### Finding the pressure that gives CdO (CsCl type) a prescribed volume per atom

The question to be answered is at which pressure the volume per atom of CdO (CsCl type) reaches 11.919 Å³, within 0.040 Å³. It is answered by calculations with HSE06 in VASP 6.6.1. The settings at which a calculation may be performed are restricted to 0, 3, 6 and 12 GPa.

A first run is made at 0 GPa, and a value of 12.147 Å³ is obtained.

It is known that pressure lowers the volume per atom. With the current value too high, the setting is therefore moved to 3 GPa, and 11.918 Å³ is obtained.

This is within the tolerance, and the search is ended.